# Finding a target estimated Vickers hardness among crystals of three elements

We now ask which of 13 crystals of three elements has an estimated Vickers hardness of 11 GPa, within 1 GPa. The estimated Vickers hardness is calculated with PET-OMat-S in UPET, one candidate at a time. The following table gives the volume per atom for each candidate, as obtained in earlier calculations.

| candidate | structure | volume per atom (Å³) |
|---|---|---|
| B2SbP | P-4m2 | 14.803 |
| Al3As2P | Cm | 22.607 |
| In7As5P2 | R3m | 28.721 |
| Al2SbAs | R3m | 26.813 |
| In6SbAs5 | Cm | 30.788 |
| Ga2InP3 | Imm2 | 22.596 |
| Si2Ge7Sn3 | Cm | 26.167 |
| Ga3InSb4 | P3m1 | 31.690 |
| Si14GeSn | Cm | 21.418 |
| AlBSb2 | R3m | 24.155 |
| Si5SnN8 | R-3m | 9.268 |
| Al3GaSb4 | Amm2 | 30.185 |
| GaBP2 | P-4m2 | 15.918 |

Among crystals of three elements, a larger volume per atom has mostly gone together with a lower estimated Vickers hardness in earlier results. This helps us decide which candidate to try next. The first candidate is Ga3InSb4, and its estimated Vickers hardness comes out as 3 GPa. The result is below the target. We therefore choose a candidate with a smaller volume per atom, namely AlBSb2 at 24.155 Å³, and obtain 6 GPa. From a linear estimate based on the last two runs, the target should lie at a volume per atom near 11.597 Å³. The closest candidate left is Si5SnN8, with 9.268 Å³. Its result is 31 GPa. The last two results give a linear estimate. The target should lie at a volume per atom of about 21.178 Å³. Among those left, Si14GeSn is closest at 21.418 Å³. It yields 8 GPa. That lies below the target, so we look for a smaller volume per atom. The choice is GaBP2, whose volume per atom is 15.918 Å³, and the result is 11 GPa. That matches the target of 11 GPa, so this is the crystal we wanted, and the search is complete after five runs.